Target: a transverse strain of -0.15 % for Sc4AlN5 (I4/mmm), within 0.04 %. Variable: strain along [100] under uniaxial stress. Method: PBE in Quantum ESPRESSO. Runs are available only at -2, -1, +1 and +2 %.

Run 1 at -1 % yields 0.18 %. The result so far is too high, and a crystal that is stretched in one direction usually shrinks across it. This points to +1 %, which gives -0.18 %. The result lies within tolerance. Total: two runs. By interpolation, the value -0.15 % is reached at about +0.83 %.